Which biaxial strain in the (001) plane puts the density of ZnPbP2 (I-42d) at 5.860 g/cm³, within 0.008 g/cm³? Calculations with PBEsol in the unnamed code settle it. Runs are only available at 0, +1, +2 and +3 %.

I started at 0 % and got 5.912 g/cm³. So far the result is too high. Because stretching a crystal usually lowers its density, the setting moves to +1 %, which gives 5.857 g/cm³.

That is within the tolerance, so the search stops here. Between the runs, exactly 5.860 g/cm³ corresponds to about +0.95 % by interpolation.